Finding a crystal with a given density among crystals that contain oxygen

The question here is which of 9 crystals that contain oxygen has a density of 5.98 g/cm³, within 0.10 g/cm³. The density is calculated with PBEsol in the unnamed code, one candidate at a time. For all candidates the mean atomic mass is already known. It is listed here.

```
candidate	structure	mean atomic mass (u)
LaNbO4	C2/c	49.3
Mg2H2O3	P-3m1	14.1
Al2O3	R-3	20.4
ZnCdO2	P3m1	52.4
In2O3	Ia-3	55.5
NaNbO3	cubic perovskite	32.8
AlZnInO4	R3m	38.7
LaRuPO	P4/nmm	71.7
PbZrO3	Amm2	69.3
```

We rely on a trend seen in earlier results for crystals that contain oxygen. Those with a higher mean atomic mass mostly have a higher density.

The first candidate is AlZnInO4, whose density comes out at 5.74 g/cm³.

Since the value falls short of the target, LaNbO4 was taken next because of its higher mean atomic mass of 49.3 u. The result is 6.03 g/cm³.

The search therefore ends with this crystal.